The aim is to find, among 14 crystals of three elements, a crystal whose minimum direct gap is 0.69 eV to within 0.10 eV. Each candidate is calculated in turn with PBEsol using GPAW. For each candidate, the formation energy is known from previous calculations and is shown below.

```
candidate,structure,formation energy (eV/atom)
K6BrCl5,Cmmm,-1.92
Rb4GeS4,P-43m,-0.99
AlGa2As3,Cm,-0.35
Cd4SeS3,Pm,-0.62
Ta2MoO8,Cmm2,-2.52
Cu2Ag3Cl5,C2/m,-0.40
TaGaC2,P6_3mc,0.35
Ti2N2O,Cmc2_1,-1.85
VAlC2,P6_3mc,0.19
CsLaCl4,R-3m,-2.34
Hf4SnO10,C2/m,-3.10
Si6Ge7Sn,C2,0.04
RbYTe2,P6_3/mmc,-1.39
KMgAs,P4/nmm,-0.68
```

In earlier results for crystals of three elements, those with a higher formation energy have mostly had a smaller minimum direct gap, and this guides the choice here.

The search begins with KMgAs, for which the minimum direct gap is 1.26 eV.

As the result lies above the target, the search continues with AlGa2As3, where the formation energy is higher at -0.35 eV/atom, and obtains 0.73 eV.

This is the crystal we were looking for, so the search stops here.